Candidates from a set of 12 crystals of space group R3m are calculated one at a time with PBEsol in the unnamed code, until one shows a Debye temperature of 394.23 K within 8.00 K.

We collect the mean nearest-neighbour distance of the candidates, taken from earlier calculations, in the following table.

```
candidate,mean nearest-neighbour distance (Å)
RbKNb2O6,2.07
Si3Sn,2.43
ZrTiSnPbO6,2.03
ScIn3N4,2.13
ZnInAsSe,2.49
Zr2CoAuSn2,2.61
ZnSnAsP,2.45
AlGa3Sb3P,2.50
Al2AsP,2.39
MgAlInO4,1.94
VWPC,2.17
ScSbO3,2.02
```

In earlier results for crystals of space group R3m, the Debye temperature is mostly lower where the mean nearest-neighbour distance is larger. This guides which candidate we examine next.

A first calculation for ZnSnAsP gives 291.31 K.

Since the result is too low, the next candidate has a smaller mean nearest-neighbour distance. For VWPC (2.17 Å), we obtain 494.37 K.

The straight line through the last two results meets the target at a mean nearest-neighbour distance of about 2.31 Å, so Al2AsP, with 2.39 Å, comes next. It gives 442.62 K.

This is too high, so we turn to a crystal with a larger mean nearest-neighbour distance: Si3Sn, with 2.43 Å, gives 401.31 K.

This crystal is the one sought, and the search ends.